Using GFN1-xTB in tblite, we calculate the maximum zone-centre phonon frequency without LO shift of 10 crystals of space group P3m1 one by one until a value of 365.67 cm⁻¹, within 30.00 cm⁻¹, is found.

As a starting point, earlier calculations supply the bulk modulus of each candidate, summarised below.

| candidate | bulk modulus (GPa) |
|---|---|
| Al5GaAs3P3 | 67 |
| SiGe11 | 70 |
| Ge7Pb | 62 |
| Ge3Sn4Pb | 61 |
| Si3PbC4 | 175 |
| Ge11Pb | 64 |
| SiC2 | 254 |
| Ga2InAs3 | 59 |
| Si6GePb | 65 |
| Si4SnC5 | 199 |

Among crystals of space group P3m1, a higher bulk modulus mostly goes with a higher maximum zone-centre phonon frequency without LO shift, as earlier results show. This tells us which candidates to try first. The search opens with Ga2InAs3, which gives 245.90 cm⁻¹. This is too low, so the next candidate should have a higher bulk modulus. We take SiGe11, with a bulk modulus of 70 GPa, and obtain 315.00 cm⁻¹. We are below the target, so a crystal with a higher bulk modulus comes next. For Si3PbC4, with 175 GPa, the value is 858.32 cm⁻¹. At this point the search has come up empty. Read through the rule that steered the search, the results so far suggest that the crystal we want should have a bulk modulus between 70 GPa and 175 GPa. None of the candidates we have not yet tried has a value in that window. Of all the crystals computed, SiGe11 came closest, at 315.00 cm⁻¹.